**Search over biaxial strain in the (001) plane for a chosen static permittivity of Na2MoO4 (spinel)**

The target was a static permittivity of 7.18 for Na2MoO4 (spinel), within 0.04, reached by varying the biaxial strain in the (001) plane. The calculations used PBEsol in the unnamed plane-wave code. Runs were possible only at -1, 0, +1 and +2 %.

A first calculation at 0 % returned 6.43.

Since the result was too low and the direction was not yet known, a run at −1 % was added. It returned 6.27.

The result moved away from the target. A run on the other side, at +1 %, gave 6.71.

The result moved toward the target but fell short. A run further on, at +2 %, gave 7.16.

This was close enough to 7.18 to end the search. In total it took four runs.